### Selecting, from crystals that contain titanium, a crystal of given formation energy

Calculations with PBEsol in GPAW are used to find, among 11 crystals that contain titanium, a crystal with a formation energy of -3.252 eV/atom, within 0.100 eV/atom. The candidates are treated one at a time. The following table lists the mean nearest-neighbour distance of the candidates, taken from earlier calculations.

| candidate | mean nearest-neighbour distance (Å) |
|---|---|
| Ti2SiPb (P-6m2) | 2.617 |
| KScTi2O6 (P4/mmm) | 2.062 |
| Sr2TiBiO6 (Fm-3m) | 2.157 |
| SrTi2PbO6 (P4/mmm) | 2.116 |
| LaTi2BiO6 (Cm) | 2.064 |
| TiZn2Pt (Heusler) | 2.635 |
| TiTaCo9W (P4mm) | 2.495 |
| HfTiO4 (Pmn2_1) | 1.887 |
| ZrTiGe2O6 (P4mm) | 1.946 |
| Sr2TiRuO6 (P4/mmm) | 2.097 |
| BaSr2Ti3O9 (Cmmm) | 2.116 |

The choice of candidates draws on earlier results for crystals that contain titanium, which indicate that a larger mean nearest-neighbour distance mostly goes together with a higher formation energy.

The first candidate is SrTi2PbO6, with a formation energy of -2.790 eV/atom. To lower the result, a candidate with a smaller mean nearest-neighbour distance is selected, namely KScTi2O6 (2.062 Å). It yields -2.816 eV/atom. The result is above the target, which points to a crystal with a smaller mean nearest-neighbour distance. For ZrTiGe2O6, with a mean nearest-neighbour distance of 1.946 Å, the value obtained is -2.282 eV/atom. The value obtained for ZrTiGe2O6 moved in the wrong direction, indicating that the mean nearest-neighbour distance is not all that governs the result. Since the result exceeds the target, the next candidate is chosen with a smaller mean nearest-neighbour distance. This is HfTiO4, with a mean nearest-neighbour distance of 1.887 Å, and its calculation yields -3.177 eV/atom. The deviation from the target lies within the tolerance. This crystal is accordingly the one sought, found after four runs.